# Finding the biaxial strain in the (001) plane that gives BaSr2Hf4PbO12 (I4/mmm) a desired mean nearest-neighbour distance

For BaSr2Hf4PbO12 (I4/mmm), the biaxial strain in the (001) plane is sought at which its mean nearest-neighbour distance comes to 2.231 Å, within 0.001 Å, by means of r2SCAN calculations performed with VASP. Calculations are available only at -0.5, 0, +0.5 and +1 %, so the answer can be given only in terms of these settings.

The first setting tried is -0.5 %, which gives 2.219 Å. It is established that stretching a crystal usually moves its atoms apart. As the value found up to this point is too low, the search continued at 0 %, where the calculation gave 2.223 Å.

A straight line through the last two runs reaches the target at about +1.00 %. The nearest available setting is +1 %, which gives 2.231 Å. The result is thus within the tolerance, which concludes the search after three runs.